### Matching a target ionisation energy among films with (010) faces that contain phosphorus

Which of 9 films with (010) faces that contain phosphorus has an ionisation energy of 5.3 eV, within 0.1 eV? The ionisation energy is calculated with HSE06@PBE in GPAW, one candidate at a time. The geometries come from an earlier relaxation with PBEsol.

For every candidate, earlier calculations provide the band gap, listed below.

| candidate | crystal structure | film | band gap (eV) |
|---|---|---|---|
| Ga4Sb2AsP(010) | Cm | 8.3 Å | 1.361 |
| Al2InAsP2(010) | Imm2 | 12.0 Å | 1.419 |
| Ag3SnP7(010) | P2_1/m | 16.5 Å | 0.612 |
| Ga3AsP2(010) | Imm2 | 17.5 Å | 1.500 |
| AlGa4As4P(010) | Cm | 4.0 Å | 2.376 |
| AlGaInP3(010) | Imm2 | 7.9 Å | 1.918 |
| B4PN3(010) | Cm | 5.4 Å | 3.830 |
| GaIn2AsP2(010) | Imm2 | 12.3 Å | 1.577 |
| MgSiP2(010) | Pna2_1 | 8.1 Å | 2.318 |

For films with (010) faces that contain phosphorus, earlier data suggest the band gap and the ionisation energy mostly rise together: a larger band gap usually means a higher ionisation energy. This steers the search.

1. We start with AlGa4As4P(010). Its ionisation energy comes out at 5.8 eV.
2. The result is above the target. Moving to a smaller band gap, we try Ga4Sb2AsP(010) (1.361 eV), which gives 5.1 eV.
3. A linear estimate from the last two results points to a band gap of about 1.651 eV. The closest remaining candidate is GaIn2AsP2(010) (1.577 eV), which gives 5.3 eV.

This crystal fits the target, and the search ends here.